A target minimum direct gap among crystals that contain indium

Which of 11 crystals that contain indium has a minimum direct gap of 1.38 eV, within 0.10 eV? We answer this one candidate at a time. Each calculation uses PBEsol0 in VASP. The crystal structures were relaxed beforehand with PBE. For every candidate, the mean atomic mass is already known. It is listed below.

| candidate | mean atomic mass (u) |
|---|---|
| ScInN2 (R-3m) | 46.95 |
| GaInAs2 (R3m) | 83.60 |
| AlGaInP3 (P3m1) | 50.74 |
| AlGaInAs3 (P3m1) | 72.72 |
| AlGaInN3 (P3m1) | 42.26 |
| CaIn2Si2O8 (P-3c1) | 34.91 |
| In8Te6SeS (Cmm2) | 112.20 |
| AlGaInSb3 (P3m1) | 96.13 |
| Sc3InN4 (Pmmm) | 38.21 |
| Sc5InN6 (P2/m) | 35.30 |
| Al4In2Sb4AsP (P3m1) | 77.54 |

Among crystals that contain indium, a higher mean atomic mass mostly goes with a smaller minimum direct gap. Earlier results show this. We use it to pick the next candidate.

The first candidate is Sc5InN6. Its minimum direct gap comes out as 2.21 eV. This is too high. So a crystal with a higher mean atomic mass comes next. That is AlGaInP3, with a mean atomic mass of 50.74 u. It gives 2.49 eV. AlGaInP3 did not behave as expected. Its value moved away from the target. The mean atomic mass alone does not decide the result. We continue. We are above the target and move to AlGaInAs3, whose mean atomic mass of 72.72 u is higher. This gives 1.41 eV. This crystal meets the target of 1.38 eV. The search stops here.